The aim is to find the biaxial strain in its plane that brings the film height of Nb2ReMoSeS7 (single layer) to 3.36 Å with a tolerance of 0.01 Å. Calculations are carried out at the r2SCAN level in the unnamed code. The search is restricted to the discrete settings -1.5, 0, +1.5 and +3 %.

The first calculation, at 0 %, gives 3.32 Å.

As the result lies below the target and the direction of change is not yet known, a second calculation is carried out at -1.5 %. It gives 3.36 Å. The target of 3.36 Å is reached at -1.5 %, where the value is 3.36 Å. In total, two runs were needed.